### Finding the pressure at which SiO2 (P3_121) has the desired minimum optical phonon frequency

For SiO2 (P3_121), the pressure is sought at which the minimum optical phonon frequency equals 143.2 cm⁻¹ to within 2.0 cm⁻¹. The calculations use PBE in VASP 6.6.1. Only the settings 0, 3, 6 and 12 GPa are available for runs.

The search begins at 0 GPa, with a result of 115.4 cm⁻¹.

The first value, obtained at the extreme setting, falls short of the target. Only one side is left open, and the next run, with 6 GPa, gives 142.4 cm⁻¹. This value meets the tolerance, and no further runs are needed.